This workflow searches for the strain along [100] under uniaxial stress that brings the volume per atom of Ca3CdO4 (Cmmm) to 13.60 Å³ (tolerance 0.01 Å³). Each run is an r2SCAN calculation in VASP. No intermediate settings are available, as runs are limited to -1.5, -1, -0.5 and 0 %.

A first calculation at 0 % returns 13.67 Å³. At this point the result is too high. It is known that stretching a crystal usually gives it more volume, so the search moves to -0.5 %, obtaining 13.64 Å³. Drawing a straight line through the two most recent points suggests about -1.17 %. The closest setting that can be used is -1 %, yielding 13.60 Å³. This meets the target of 13.60 Å³ within the tolerance, which concludes the search.